# Finding the share of S replaced by Se that gives HfS2 (single layer) its wanted electron affinity

This search asks at which share of S replaced by Se HfS2 (single layer) reaches an electron affinity of 5.408 eV, within 0.020 eV. GPAW 26.7.0 with HSE06@PBE supplies the values. PBEsol provides the relaxed crystal structures that these calculations start from. The available runs use 0, 16.7, 83.3 and 100 %, and nothing lies in between.

At 100 %, the first calculation yields 5.149 eV.

The search starts at the end of the available range, but the value there is too low. As a result, every remaining candidate lies on one side, and 16.7 % comes next. It yields 5.407 eV.

The result falls within the tolerance, which completes the search.